**Matching a required minimum direct gap within a set of crystals that contain nitrogen**

Aim: among 13 crystals that contain nitrogen, find one with a minimum direct gap of 2.12 eV (tolerance 0.10 eV). Each candidate is calculated in turn with PBEsol, using FLEUR MaX-R8.1. Structures were relaxed beforehand with HSE06. Candidates with their known mean atomic mass:

| candidate | mean atomic mass (u) |
|---|---|
| Li6NCl3 (P-3m1) | 16 |
| YMgNO (P4/mmm) | 36 |
| SrTaNO2 (P4mm) | 63 |
| NbAuN2 (R-3m) | 79 |
| LuMgNO (P4/mmm) | 57 |
| BN (wurtzite) | 12 |
| ScAl3N4 (P-43m) | 23 |
| Zn2GaPN4 (I-4) | 36 |
| MgScNO (P4/mmm) | 25 |
| Li4BrN (R-3m) | 20 |
| NbCuN2 (R-3m) | 46 |
| Sr2NF (Fd-3m) | 52 |
| CaNbNO2 (P4mm) | 36 |

Guide for the search: among crystals that contain nitrogen, the mean atomic mass and the minimum direct gap have mostly moved in opposite directions in earlier results, a higher mean atomic mass going with a smaller minimum direct gap.

The first crystal calculated is LuMgNO, giving 0.81 eV.

That is below the target. Moved to a lower mean atomic mass with NbCuN2, at 46 u. Result: 0.69 eV.

The result for NbCuN2 moved away from the target, against the rule of thumb, so mean atomic mass is not all that counts. Carrying on. Since the last result is too low, tried YMgNO (a lower mean atomic mass, 36 u) and got 0.99 eV.

Too low, so next a crystal with a lower mean atomic mass: MgScNO (mean atomic mass 25 u), which gives 0.79 eV.

Against the rule of thumb, MgScNO ends up further from the target. Evidently the mean atomic mass alone does not decide it. Continuing the search. Result below target. Next candidate Li6NCl3, whose mean atomic mass of 16 u is lower. It gives 2.15 eV.

This crystal meets the target of 2.12 eV. Search ended after five runs.